It is to be determined which of 12 crystals of space group Cmcm reaches a formation energy of −1.30 eV/atom, with a tolerance of 0.10 eV/atom. The calculations are run one candidate at a time in SIESTA, with LDA.

The mean nearest-neighbour distance of each candidate, known from earlier calculations, is listed in the table below.

```json
[
  {"candidate": "Hf3AlN", "mean nearest-neighbour distance (Å)": 2.328},
  {"candidate": "Al2SnO5", "mean nearest-neighbour distance (Å)": 1.877},
  {"candidate": "WO3", "mean nearest-neighbour distance (Å)": 1.817},
  {"candidate": "Li2RuSb2", "mean nearest-neighbour distance (Å)": 2.722},
  {"candidate": "Sn2Te", "mean nearest-neighbour distance (Å)": 2.819},
  {"candidate": "AgBiSCl2", "mean nearest-neighbour distance (Å)": 2.640},
  {"candidate": "ZrNi", "mean nearest-neighbour distance (Å)": 2.585},
  {"candidate": "K2SiO3", "mean nearest-neighbour distance (Å)": 2.014},
  {"candidate": "ZrGa2", "mean nearest-neighbour distance (Å)": 2.709},
  {"candidate": "LiBiSCl2", "mean nearest-neighbour distance (Å)": 2.510},
  {"candidate": "MoSe3", "mean nearest-neighbour distance (Å)": 2.391},
  {"candidate": "Si2Te", "mean nearest-neighbour distance (Å)": 2.418}
]
```

For crystals of space group Cmcm, earlier results indicate that the formation energy is mostly higher when the mean nearest-neighbour distance is larger. This trend was applied when selecting candidates.

1. The search is started with K2SiO3. Its formation energy is found to be −2.63 eV/atom.
2. The result is below the target. Si2Te, whose mean nearest-neighbour distance is larger (2.418 Å), is calculated next, and 0.04 eV/atom is obtained.
3. Fitting a straight line to the last two results gives a mean nearest-neighbour distance of about 2.215 Å. So Hf3AlN is next, at 2.328 Å. Its result is −1.23 eV/atom.

The search is complete at this point. The crystal sought is this one, found after three runs.